# Finding the share of S replaced by Se at which NaYS2 (R-3m) reaches a target static permittivity

At which share of S replaced by Se does the static permittivity of NaYS2 (R-3m) reach 14.03, within 0.02? We answer this with PBEsol calculations in the unnamed plane-wave code. The available runs cover 0, 33.3, 50, 83.3 and 100 %, and no other settings.

At 0 %, the first calculation gives 13.24. With 50 %, the next run gives 13.88. This is the only direction left, because the first run used the last setting at one end of the range and its value was too low. That moved toward the target, but not far enough. The next run is further on, at 83.3 %, and gives 14.03. This lies within the tolerance of the target, so no further runs are needed.